The goal is to find the share of As replaced by Bi at which the formation energy of NiAsP (Pca2_1) comes to −0.29 eV/atom, give or take 0.01 eV/atom. The tool for this is PBEsol, run in the unnamed code. The calculations could be run only at 0, 25, 50, 75 and 100 %.

The first run, at 0 %, gives −0.38 eV/atom.

The first result, from an end of the range, was too low. All remaining settings lie on one side of it. The next choice is 25 %. That run returns −0.28 eV/atom.

That counts as a match for −0.29 eV/atom. The search stops after two runs.